Here the question is at what biaxial strain in the (111) plane the in-plane stress of SiC (zinc blende) comes to -9.356 GPa within 2.000 GPa, and it is answered by EDIP calculations run in LAMMPS 22 Jul 2025. Runs are restricted to -3, -1.5, +1.5 and +3 %.

A value of -16.591 GPa is obtained in the first run, at -3 %. It is known that more stretching needs more tensile stress. With the current value too low, +1.5 % is chosen next and yields 7.337 GPa. From a straight line through the two most recent results, the target should be met at roughly -1.6 %. At -1.5 %, the nearest available setting, the result is -7.967 GPa. This lies within the tolerance, so the search ends here.